Selecting from crystals of space group I-4 by electronic permittivity

This section searches 12 crystals of space group I-4 for an electronic permittivity of 4.93, with a tolerance of 0.20. We compute the electronic permittivity of one candidate after another with PBEsol in VASP.

The following table gives, for every candidate, the minimum direct gap known from earlier calculations.

| candidate | minimum direct gap (eV) |
|---|---|
| Zn4BeSe5 | 1.73 |
| Mg2SiSnN4 | 2.41 |
| ZrHfTiGeO8 | 3.47 |
| LiPbBO4 | 1.71 |
| ZrHfTiSiO8 | 3.44 |
| Si4PbC5 | 2.34 |
| Si4SnC5 | 2.05 |
| ScAsO4 | 4.66 |
| CaAl2S4 | 3.85 |
| ZnIn2S4 | 1.53 |
| Si4GeC5 | 1.97 |
| LiGeBO4 | 4.97 |

The choice of the next candidate follows a trend seen in earlier results for crystals of space group I-4: a larger minimum direct gap mostly comes with a lower electronic permittivity. We begin with ZnIn2S4, which gives 6.40. Since the result exceeds the target, the next candidate has a larger minimum direct gap. We take Si4PbC5 (2.34 eV) and find 8.63. Against the rule of thumb, the result for Si4PbC5 moves away from the target. The minimum direct gap is thus only part of the picture, and we go on. We are above the target and move to ScAsO4, whose minimum direct gap of 4.66 eV is larger. This gives 2.44. From a linear estimate through the last two points, the target requires a minimum direct gap near 3.73 eV. The nearest remaining candidate is CaAl2S4, at 3.85 eV, which gives 5.07. This crystal matches the target 4.93 and ends the search after four runs.